# Selecting among crystals of two elements by density

This search covers 9 crystals of two elements. The target density is 4.45 g/cm³, with a tolerance of 0.30 g/cm³. One candidate at a time is calculated with PBE, using the unnamed code.

The table below lists the mean atomic mass of each candidate. These values are already known.

| candidate | structure | mean atomic mass (u) |
|---|---|---|
| Au3As | Fm-3m | 166.46 |
| SiO2 | I4_1/amd | 20.03 |
| Mg3Te2 | P-3m1 | 65.62 |
| Mo2As | R-3m | 88.94 |
| Li2Sc | I4/mmm | 19.61 |
| SbAs3 | I4/mmm | 86.63 |
| Ta2H3 | P4/mmm | 72.98 |
| Y2Si | cubic Laves | 68.63 |
| Si3Sn | Cu3Au type | 50.74 |

Among crystals of two elements, a higher mean atomic mass mostly goes with a higher density. Earlier results show this. We use it to choose the next candidate.

SiO2 is the first candidate. It gives a density of 3.77 g/cm³.

Since the result is too low, the next candidate has a higher mean atomic mass. It is Si3Sn, whose mean atomic mass is 50.74 u. The calculation gives 4.54 g/cm³.

This crystal meets the target within the tolerance. No further candidates are needed.